The question here was which of the 15 crystals of space group Cmcm reaches a volume per atom of 7.08 Å³ to within 1.00 Å³. I used PBE in VASP 6.6.1 and calculated the candidates one after the other. Before calculating anything, I listed the known mean atomic mass of every candidate.

| candidate | mean atomic mass (u) |
|---|---|
| CsAg | 120.39 |
| ZnS | 48.72 |
| Pd | 106.42 |
| Ga2GeO5 | 36.51 |
| BeB | 9.91 |
| RhIr4 | 174.36 |
| Sn2As | 104.11 |
| SnBi2O5 | 77.08 |
| Si2F | 25.06 |
| PbS | 119.63 |
| PbSe | 143.09 |
| PbTe | 167.40 |
| ZrC | 51.62 |
| SiBi2Te5 | 135.51 |
| ZrC2 | 38.42 |

Among crystals of space group Cmcm, a higher mean atomic mass mostly goes with a larger volume per atom, according to earlier results. This helped me decide which candidate to try.

1. The search started with Pd, whose volume per atom turned out to be 15.35 Å³.
2. To bring the result down, I went to SnBi2O5, which has a lower mean atomic mass (77.08 u). Its result was 17.42 Å³.
3. The result for SnBi2O5 moved away from the target, against the rule of thumb, so the mean atomic mass is clearly not all that matters. I continued the search anyway. To bring the result down, I went to Si2F, which has a lower mean atomic mass (25.06 u). Its result was 13.75 Å³.
4. Since the result was above the target, I moved to a lower mean atomic mass and tried BeB (9.91 u), which gave 7.36 Å³.

This crystal matches the target of 7.08 Å³ within the tolerance, which ended my search.